Calculations with PBE in Quantum ESPRESSO 7.5 were made to find at which thickness of a film with (110) faces the surface energy of RuSi (CsCl type) would come to 1.654 J/m², with a tolerance of 0.008 J/m². Calculations could be performed at 4.2, 6.2, 8.3 and 10.4 Å, and at these settings alone.

Starting at 6.2 Å, the calculation gave 1.689 J/m². As the result lay above the target and the direction was not yet known, a second run was made at 8.3 Å. This gave 1.652 J/m². This result met the target of 1.654 J/m² within the tolerance, which ended the search after two runs.